To find the thickness of a film with (111) faces at which W (bcc) attains a mean nearest-neighbour distance of 2.712 Å, within 0.004 Å, we performed a series of EAM calculations with LAMMPS. Since runs are possible only at 3.6, 10, 16.4 and 22.8 Å, the answer is restricted to these values.

At 16.4 Å, the initial run gives 2.703 Å.
The result lies below the target. Because one run alone does not indicate the direction of change, we carried out a second calculation at 22.8 Å, which yields 2.713 Å.
The result is thus within the tolerance, and the search concluded after two runs in total.